Calculations with r2SCAN in the unnamed code are used to find the biaxial strain in the plane normal to [001] at which the energy above the undeformed crystal of W (bcc) equals 12 meV/atom to within 2 meV/atom. Within this work, runs are possible at +0.5, +1, +1.5, +2, +2.5 and +3 % and at no other settings.

With +3 % as the first setting, the result is 51 meV/atom. It is known that the energy rises as the crystal is deformed further. With the present value too high, the next run therefore uses +2 %, which yields 23 meV/atom.

Since the last step did not go far enough, +1 % comes next, giving 6 meV/atom. Since the results at +1 % and +2 % bracket the target, +1.5 % is tried next and gives 13 meV/atom. This is within the tolerance, so the search ends here.

The table below lists all runs described above, in the order in which they were carried out.

| strain (%) | energy above the undeformed crystal (meV/atom) |
|---|---|
| 3 | 51 |
| 2 | 23 |
| 1 | 6 |
| 1.5 | 13 |